**Finding the right strain along [0001] under uniaxial stress for a chosen mean nearest-neighbour distance in Si4GeC3 (P6_3mc)**

At which strain along [0001] under uniaxial stress does the mean nearest-neighbour distance of Si4GeC3 (P6_3mc) reach 1.9747 Å, within 0.0020 Å? Calculations with PET-OMat-S in UPET 0.3.1 can answer this. Runs were possible at a fixed set of settings only. These were -4.5, -3, -1.5 and 0 %.

We start at −4.5 %. The result is 1.9463 Å. The current value is too low. Here the physics helps, since stretching a crystal usually moves its atoms apart. The next setting is therefore −3 %. It gives 1.9600 Å. A straight line through the last two runs hits the target at about −1.4 %. The nearest available setting is −1.5 %. It gives 1.9736 Å. That meets the target of 1.9747 Å, so the search is over.